Using VASP with r2SCAN, we search for the share of Al replaced by Cd at which the distance to the site's neighbours of Al5W3 (Pmmm) comes to 2.889 Å within 0.006 Å. Runs can be carried out at 0, 5, 10 and 20 % but not in between or beyond these settings.

A first calculation at 5 % yields 2.848 Å. The result lies below the target. To learn which way to go, we add a run at 0 %, which gives 2.773 Å. From a linear estimate based on the last two runs, the target lies at about 7.7 %. Running at 10 %, the nearest available setting, yields 2.851 Å. The step helped, though not enough. Continuing to 20 % gives 2.890 Å. This is close enough to the target of 2.889 Å, within the tolerance, and the search ends after four runs. By interpolation between the runs, 2.889 Å itself corresponds to about 19.74 %.